**Finding a given Debye temperature within crystals of four elements**

Target: a Debye temperature of 425 K, within 10 K. Candidates: 10 crystals of four elements. Method: MACE-MPA-0 in MACE, one candidate per run.

For each candidate, the volume per atom from earlier calculations is as follows:

```
candidate    structure  volume per atom (Å³)
YFeNi3Cu         P-6m2                 14.24
Al2GaInSb4        Pmm2                 31.28
Sc2AlInO6        P-6m2                 12.06
AlCdS2Cl          P2/m                 23.92
ZrNb2WN4          P3m1                 11.05
Zr4NiPt3Ge4        R3m                 19.19
ZnCd2Hg3Te6         P1                 35.58
ScAl2InO6        P-3m1                 10.94
Ba2TaRuO6       P4/mmm                 14.02
ZnPbBi2O6           R3                 14.68
```

In earlier results for crystals of four elements, those with a larger volume per atom mostly have a lower Debye temperature. The choice of candidate follows this trend.

The first run, on ZrNb2WN4, yields 550 K.

A larger volume per atom should lower the result, so Zr4NiPt3Ge4 (19.19 Å³) follows and gives 309 K.

A straight line through the last two results puts the target at a volume per atom of about 15.27 Å³. Of the remaining candidates, ZnPbBi2O6 comes nearest, at 14.68 Å³, and gives 210 K.

For ZnPbBi2O6, the result moved away from the target. The volume per atom is only a rough guide, and another candidate comes next. Since the result lies below the target, Sc2AlInO6 comes next, with a smaller volume per atom of 12.06 Å³. Its value is 546 K.

By a linear estimate from the last two results, the target lies near a volume per atom of 13.00 Å³. The closest candidate left is Ba2TaRuO6 (14.02 Å³), which yields 419 K.

The search ends here. This crystal meets the target of 425 K.